**Searching crystals of space group P3m1 that contain carbon for a wanted minimum direct gap**

Here is how I searched 8 crystals of space group P3m1 that contain carbon for a minimum direct gap of 3.2 eV, within 0.1 eV. The runs used LAK in VASP, one candidate at a time. The structures were relaxed first, with PBE. These calculations used them as they were.

The mean atomic mass is already known for every candidate. Here it is:

```
candidate,mean atomic mass (u)
Si5PbC6,35.0
Si3Ge2C5,29.0
Si3Sn2C5,38.2
Si5SnC6,27.6
GeSnC2,53.8
Si3Pb2C5,55.9
Si5GeC6,23.8
Si7PbC8,31.2
```

For crystals of space group P3m1 that contain carbon, earlier results show a clear trend. A higher mean atomic mass usually means a smaller minimum direct gap. So I picked candidates with that in mind.

1. First up was Si3Pb2C5. The result was 0.6 eV.
2. That is too low, so I picked a crystal with a lower mean atomic mass: Si7PbC8, at 31.2 u. It gave 1.2 eV.
3. That falls short. A crystal with a lower mean atomic mass should help, so I ran Si5SnC6, whose mean atomic mass is 27.6 u. It gave 3.2 eV.

That matches 3.2 eV within the tolerance. This is the one. It took three runs.